# Searching crystals that contain aluminium for a target cohesive energy

Among 10 crystals that contain aluminium, the aim is to find one whose cohesive energy equals 3.12 eV/atom to within 0.07 eV/atom. Candidates are calculated one after another with RPA@HF in VASP 6.6.1. The geometries had been optimized with HSE06 prior to the calculations reported here.

For all candidates, the mean atomic mass is already available, as listed below.

| candidate | structure | mean atomic mass (u) |
|---|---|---|
| ZnAlSbSe | R3m | 73.27 |
| AlCdAsS | R3m | 61.59 |
| AlCuO2 | R-3m | 30.63 |
| AlAuS2 | P3m1 | 72.02 |
| AlAgO2 | R-3m | 41.71 |
| ZnAlAsSe | R3m | 61.56 |
| AlAgS2 | P3m1 | 49.74 |
| AlB2SbAs2 | P3m1 | 53.37 |
| AlB2SbP2 | P3m1 | 38.72 |
| AlCuS2 | R-3m | 38.66 |

For crystals that contain aluminium, earlier results indicate that the mean atomic mass and the cohesive energy mostly move in opposite directions: a higher mean atomic mass tends to accompany a smaller value of cohesive energy. The choice of candidates follows this.

Starting with AlCuS2, the cohesive energy is found to be 3.81 eV/atom.

Too high a value calls for a higher mean atomic mass, so AlB2SbAs2 (53.37 u) follows. It gives 3.65 eV/atom.

To bring the value down, the next candidate is AlCdAsS, with a higher mean atomic mass of 61.59 u. Its result is 3.10 eV/atom.

This is the crystal that was looked for, and the search ends.